Goal: find the strain along a shortest lattice vector under uniaxial stress at which the minimum direct gap of WS2 (single layer) reaches 1.838 eV, within 0.010 eV. Calculations with WC in GPAW. Only 0, +1.5, +3 and +4.5 % are open for calculation.

Run 1: 0 %, result 1.914 eV. Starting at an end of the range gave a value that was too high. That leaves settings on one side only. The next run uses +1.5 % and gives 1.838 eV. This result is close enough to 1.838 eV, and the search ends.